The question is which share of Al replaced by Cd gives Al4GaAs5 (Cm) a lattice parameter c of 9.86 Å, within 0.01 Å. It is answered by calculations with r2SCAN, carried out in VASP. Calculations are available only at the following settings: 0, 8.33, 12.5 and 25 %.

Starting at 25 %, the result is 10.02 Å. The first run was made at a setting at one end of the range, and its value was too high, so only settings on one side remain. The next run therefore uses 12.5 %, which gives 9.96 Å. The step was in the right direction but fell short. A run further on, at 8.33 %, yields 9.87 Å. As this falls within the tolerance, the search is complete.